The 9 candidates are films with (11-20) faces that contain sulfur, and the aim is a minimum direct gap of 0.94 eV within 0.09 eV. Calculations use PBEsol in the unnamed plane-wave code, one candidate per run.

Known mean nearest-neighbour distance of the candidates, from previous calculations:

```
candidate	crystal structure	film	mean nearest-neighbour distance (Å)
K2SBr2O5(11-20)	–	12 Å, S at the surface	1.95
ZnS(11-20)	R3m	7.6 Å	2.26
CaCu2S2(11-20)	P-3m1	15.4 Å	2.38
Zn4SeS3(11-20)	P3m1	3.8 Å	2.25
Zn2Cd3Se2S3(11-20)	R3m	8.1 Å	2.39
Cd3SeS2(11-20)	P-3m1	7.7 Å	2.56
MgCdSeS(11-20)	P3m1	12.5 Å	2.47
GaInS3(11-20)	R3c	12.7 Å	2.29
Cd4As2S(11-20)	P3m1	8.9 Å	2.50
```

Earlier results for films with (11-20) faces that contain sulfur show that those with a larger mean nearest-neighbour distance mostly have a smaller minimum direct gap. This was used to guide the choice. First candidate: ZnS(11-20). Result: 2.61 eV. Above target, so the next candidate has a larger mean nearest-neighbour distance: Cd3SeS2(11-20) at 2.56 Å, giving 0.19 eV. Linear estimate: a mean nearest-neighbour distance of about 2.47 Å. Nearest remaining candidate: MgCdSeS(11-20), at 2.47 Å. Result: 2.10 eV. A linear estimate from the last two results places the target near a mean nearest-neighbour distance of 2.52 Å. The closest remaining candidate, Cd4As2S(11-20) at 2.50 Å, gives 0.89 eV. This crystal is the one sought, and the search ends.